To determine the strain along [100] under uniaxial stress at which YBiTeO2 (I4mm) attains a volume per atom of 19.47 Å³, within 0.01 Å³, a series of PBE+D3(BJ) calculations was carried out in GPAW. Calculations are available only at 0, +0.8, +1.6 and +2.4 %, so the search is confined to these settings.

The value obtained at 0 %, the starting point, is 19.26 Å³.

It is known that stretching a crystal usually gives it more volume. As the result so far was too low, the search continued with +1.6 %, yielding 19.40 Å³.

According to a linear estimate from the last two runs, the target lies near +2.40 %. At +2.4 %, the nearest setting available, the calculation yields 19.47 Å³.

This is close enough to the target of 19.47 Å³, and the search ended after three runs.